**Searching crystals that contain nickel for a target density**

Which of 10 crystals that contain nickel has a density of 7.23 g/cm³, within 0.10 g/cm³? We calculated the density with r2SCAN in VASP, one candidate at a time. The table gives the mean atomic mass, known beforehand for all candidates.

```
candidate,mean atomic mass (u)
Ni2AuSi (Heusler),85.6
Ni3P (I-4),51.8
Ga2NiO4 (I4/mmm),37.4
Ni6MoSn (Pmm2),70.9
NiC (Cmcm),35.4
LaGa2Ni (Cmmm),84.3
MnNi3 (I4/mmm),57.8
NiPd2Sn (P4/mmm),97.6
ZnNi (CsCl type),62.0
Lu2InNi2 (P4/mbm),116.4
```

Earlier results for crystals that contain nickel show that those with a higher mean atomic mass mostly have a higher density. We used this to guide the choice.

For Ni6MoSn, the first candidate, the density is 9.78 g/cm³. The value is too high. The next candidate, NiC, has a lower mean atomic mass of 35.4 u and gives 7.20 g/cm³. The result lies within the tolerance. This crystal is the one sought for a target of 7.23 g/cm³, found after two runs.